# Screening crystals that contain nickel for a chosen degree of spin polarisation near the Fermi level

Which of 13 crystals that contain nickel has a degree of spin polarisation near the Fermi level of 99.3 %, within 3.0 %? The degree of spin polarisation near the Fermi level is computed one candidate at a time with HSE06 in the unnamed code.

The mean nearest-neighbour distance of every candidate is already known from previous calculations:

| candidate | structure | mean nearest-neighbour distance (Å) |
|---|---|---|
| CoNi3 | Cu3Au type | 2.501 |
| LiNi8 | I4/mmm | 2.467 |
| Ni2Ru2SiGe | P4mm | 2.355 |
| Fe7Ni | Fm-3m | 2.605 |
| Ni2Rh7 | P-31m | 2.620 |
| Fe2NiSn | F-43m | 2.610 |
| Al4CoNi3 | P4/mmm | 2.485 |
| MnNi4Ge3 | Im-3m | 2.519 |
| NiRuGe | P4/nmm | 2.399 |
| CoNiS2 | R-3m | 2.203 |
| MnCo5Ni2 | I4/mmm | 2.554 |
| NiAgO2 | R-3m | 1.989 |
| NiAuO2 | R-3m | 1.991 |

Among crystals that contain nickel, those with a larger mean nearest-neighbour distance have mostly had a lower degree of spin polarisation near the Fermi level in earlier results. That guides which candidate to try.

1. CoNiS2 goes first and gives a degree of spin polarisation near the Fermi level of 86.4 %.
2. Too low. A smaller mean nearest-neighbour distance should help, so the next candidate is NiAuO2, with a mean nearest-neighbour distance of 1.991 Å. It gives 57.1 %.
3. The result of NiAuO2 moved away from the target, so the mean nearest-neighbour distance is only part of the picture. As the value fell short of the target, NiAgO2, whose mean nearest-neighbour distance is smaller at 1.989 Å, was calculated next and gave 100.0 %.

So this one matches 99.3 %, and the search ends here.